## Search among crystals of space group P4mm for a given density

Sought: which of 13 crystals of space group P4mm has a density of 8.7 g/cm³, within 0.4 g/cm³. The density is calculated with PBEsol in VASP, one candidate at a time. Each candidate's mean atomic mass is known from the start. The values are as follows.

```
candidate    mean atomic mass (u)
MnNi4Pd2Pt                     87
MnNi3PdPt3                    115
SmB5C                          31
Mn2Fe2CoNi3                    57
HfV2WN2                        82
CoNiAs2O6                      36
CdSn2Pb2Te5                   140
ScTaFeRu                       96
Ti5Al10Rh                      38
Co3Au3Ru2                     121
BaHfS3                         82
ZnAlCd                         68
Al5Ni2IrRu2                    65
```

Among crystals of space group P4mm, a higher mean atomic mass has mostly gone with a higher density in earlier results. The choice is guided by this. The search starts with Co3Au3Ru2, for which a density of 14.6 g/cm³ is obtained. The value lies above the target. A lower mean atomic mass is therefore sought, and Al5Ni2IrRu2, at 65 u, gives 8.5 g/cm³. This crystal matches the target, so the search is stopped. Total: two runs.